We want the maximum atomic spin moment of NiO (rock salt) at 0.88 μB, within 0.01 μB, and need the biaxial strain in the (001) plane that gets us there. Method: PBEsol, program: VASP. The available settings are limited to -0.8, 0, +0.8 and +1.6 %, and the answer must be sought among these.

First run at 0 %: 0.91 μB. That is too high, and one run doesn't show which way to go, so we tried +0.8 % next. It gives 0.95 μB. Going by a linear estimate, about -0.60 %. The nearest setting is -0.8 %, giving 0.88 μB. Close enough to 0.88 μB, so we're done.